We want the mean nearest-neighbour distance of SiGeSn2O8 (Immm) to be 1.8996 Å, give or take 0.0020 Å. The setting we change is the biaxial strain in the (001) plane. Each run is a rigid-ion Morse calculation in LAMMPS. Only a fixed set of settings can be run: 0, +1, +2 and +3 %.

The first try is at 0 %, and it gives 1.8738 Å. The last value was too low. Since stretching a crystal usually moves its atoms apart, the right move is toward +2 %. The result there is 1.9005 Å. That is within the tolerance, so the search stops here.